Task: find the isotropic strain that brings the minimum direct gap of ZrS2 (CdI2 type) to 1.22 eV. The result may deviate by 0.01 eV. We compute with PBE+D3(BJ) in the unnamed code. We can run the calculation at -2.39, -0.76, -0.27 and 0 %, and at no other setting.

We start at 0 %. The result is 1.41 eV. An extreme setting was tried first. The value there is too high. Only one direction is left open. Setting -0.76 % is run next. It yields 1.39 eV.

This moved toward the target but did not reach it. The next setting is -2.39 %, beyond the last. It yields 1.22 eV. This is within the tolerance. The search ends.